Goal: find the biaxial strain in the (0001) plane at which the mean nearest-neighbour distance of InTlS3 (R3m) reaches 2.631 Å, within 0.001 Å. Calculations with PBE+D3(BJ) in GPAW 26.7.0 are used to answer this. We can run at -1, 0, +1 and +2 %, with nothing in between.

At 0 %, the first calculation returns 2.611 Å.

Because stretching a crystal usually moves its atoms apart, a value that is too low means stepping toward +1 %. Result: 2.621 Å.

A straight line through the last two runs reaches the target near +2.0 %. The nearest available setting is +2 %, which gives 2.631 Å.

This meets the tolerance. Search finished.